## Locating a target change in volume per atom among point defects in crystals that contain oxygen

Which of 14 point defects in crystals that contain oxygen has a change in volume per atom of 3.8 %, within 0.2 %? The change in volume per atom is calculated with BEEF-vdW in VASP 6.6.1 for one candidate at a time. From earlier calculations, the distances to the site's neighbours of the candidates are as follows.

```
candidate  crystal structure                      defect  mean distance to neighbours (Å)
Ba3SiO5               I4/mcm   S-doped, cell of 36 atoms                             2.12
IrO2                  rutile                    6.25% Se                             2.05
CoPtO2                  R-3m                    14.3% Ag                             2.14
ZnSiO3                   R-3  In-doped, cell of 40 atoms                             2.13
SrTiO3                I4/mcm  Ag-doped, cell of 40 atoms                             2.09
TiO2                I4_1/amd  Pd-doped, cell of 30 atoms                             2.02
GaInO3              P6_3/mmc  Ni-doped, cell of 40 atoms                             1.95
HfO2                  Pca2_1                     6.25% Y                             2.29
ZnO                 wurtzite  Se-doped, cell of 36 atoms                             2.29
LiNbO3                   R3c  Sb-doped, cell of 40 atoms                             2.27
SrRu2O6                P-31m   P-doped, cell of 27 atoms                             1.94
SnO2                    Pbcn  Br-doped, cell of 24 atoms                             2.56
MgO                rock salt  Se-doped, cell of 54 atoms                             2.32
InO                   I4/mmm                      10% Pb                             2.35
```

The choice of candidates rests on earlier results for point defects in crystals that contain oxygen: in these, a larger distance to the site's neighbours usually comes with a larger change in volume per atom. The search starts with Se-doped MgO, which gives 2.7 %. The result is too low. The next candidate therefore has a larger distance to the site's neighbours: InO with 10% Pb, at 2.35 Å, which gives 3.9 %. The value of 3.9 % for InO with 10% Pb meets the target, and the search ends after two runs.